At which biaxial strain in the (0001) plane does the density of HfTi2Mo3N6 (P3m1) come to 8.86 g/cm³, within 0.02 g/cm³? Calculations with r2SCAN in VASP answer this. No values are stored for settings other than -1.6, -0.8, 0, +0.8 and +1.6 %.

At 0 %, the starting run gives 8.75 g/cm³. So far the result is too low, and stretching a crystal usually lowers its density. This points to −0.8 % as the next setting. It gives 8.85 g/cm³. This is within the tolerance, so the search ends here.